**Adjusting share of Al replaced by Sc to obtain a given density for GaAl3N4 (Pm)**

The aim is to find, by calculation with PBE in VASP 6.6.1, the share of Al replaced by Sc for which the density of GaAl3N4 (Pm) equals 4.138 g/cm³ within 0.010 g/cm³. Calculations are available at 0, 33.3, 66.7 and 100 % and at no other settings.

Starting at 0 % gives a value of 3.931 g/cm³. Too low a value from the first run, made at the end of the available range, leaves only one direction open. The next run therefore uses 66.7 % and gives 3.945 g/cm³. Still short of the target after a step in the correct direction, the search continues at 100 %, which gives 4.133 g/cm³. With this result inside the tolerance, the search stops here, having taken three runs.